The search covers 13 crystals of space group P3m1 that contain arsenic. Sought: a minimum direct gap of 1.14 eV within 0.09 eV, calculated with MS2 in GPAW, one candidate per run. Geometries come from an earlier relaxation with PBEsol. Known in advance for all candidates: the mean atomic mass.

| candidate | mean atomic mass (u) |
|---|---|
| In3AsP2 | 80.22 |
| NaAsTeSe | 76.12 |
| Al3As2P | 43.63 |
| Al5InAs6 | 58.27 |
| Ga6AsP5 | 54.01 |
| Al3SbAs2 | 58.76 |
| Al3SbAsP | 51.43 |
| In3As2P | 87.55 |
| B3SbAs2 | 50.67 |
| Al2SbAs | 62.66 |
| GaAlAs2 | 61.64 |
| Al3AsP2 | 36.30 |
| Ga2BAs3 | 62.50 |

Guide for the search: in crystals of space group P3m1 that contain arsenic, earlier results pair a higher mean atomic mass mostly with a smaller minimum direct gap.

First candidate: In3As2P, with a minimum direct gap of 0.27 eV.

Since the value is below the target, NaAsTeSe follows, with its lower mean atomic mass of 76.12 u. It gives 0.70 eV.

From a linear estimate the target lies at a mean atomic mass of about 64.42 u. Al2SbAs, with 62.66 u, comes nearest of those left and gives 0.87 eV.

Straight-line estimate: mean atomic mass 41.28 u. Next: Al3As2P, at 43.63 u. Result 2.83 eV.

The last two results, joined by a straight line, place the target near a mean atomic mass of 60.04 u. Of the remaining candidates, Al3SbAs2 (58.76 u) is closest. Result 1.33 eV.

Linear estimate from the last two results: mean atomic mass about 60.68 u. Closest remaining candidate GaAlAs2 (61.64 u) gives 1.17 eV.

With 1.17 eV, GaAlAs2 meets the target. Runs made: six runs.